This search goes through 10 crystals of three elements for an effective hole mass of 1.50 mₑ, within 0.05 mₑ. r2SCAN+D3(BJ) calculations in VASP 6.6.1 treat one candidate at a time. From earlier calculations, the band gap is known for every candidate:

| candidate | band gap (eV) |
|---|---|
| P2Te2Se (R-3m) | 0.3 |
| Be2IBr3 (Cm) | 5.4 |
| In2SeS (P-6m2) | 1.0 |
| Ga2SeS (P3m1) | 1.7 |
| GaInSe2 (P-6m2) | 1.0 |
| GaInS2 (P-3m1) | 1.5 |
| Ge3Sb2O9 (P6_3/m) | 3.6 |
| Sn3Se5S (P31m) | 1.0 |
| In2SeS (Pnma) | 1.1 |
| Sn2Se3S (Pc) | 1.0 |

Earlier results for crystals of three elements suggest that a larger band gap usually comes with a larger effective hole mass. The search uses this.

The first candidate is Ga2SeS, with an effective hole mass of 0.41 mₑ.

The last result is too low. A larger band gap points to Ge3Sb2O9 (3.6 eV), which gives 1.52 mₑ.

The result lies within the tolerance, so this is the crystal being sought.